### Among crystals of two elements: a crystal with a specified density

Among 12 crystals of two elements, the task is to find a crystal whose density is 5.57 g/cm³ to within 0.20 g/cm³. The density is calculated with PET-OMAD-S+D3(BJ), in UPET, candidate by candidate. Each candidate's mean atomic mass is known in advance:

| candidate | structure | mean atomic mass (u) |
|---|---|---|
| AgO | I4_1/a | 61.9 |
| MgSe | wurtzite | 51.6 |
| BaS2 | C2/c | 67.2 |
| SrC2 | C2/c | 37.2 |
| CdF2 | fluorite | 50.1 |
| GeC7 | P-43m | 19.6 |
| SiO2 | Ima2 | 20.0 |
| AgBr | wurtzite | 93.9 |
| SiC | P6_3/mmc | 20.0 |
| Ge3N4 | P6_3/m | 39.1 |
| NaBr | rock salt | 51.4 |
| CdSe | zinc blende | 95.7 |

Earlier results suggest that, within crystals of two elements, the density is mostly higher where the mean atomic mass is higher. This informs the next choice. A first calculation, for BaS2, gives 4.10 g/cm³. As the value is below the target, AgBr is chosen next for its higher mean atomic mass of 93.9 u. It yields 5.61 g/cm³. Close enough to 5.57 g/cm³, so this crystal is the one looked for.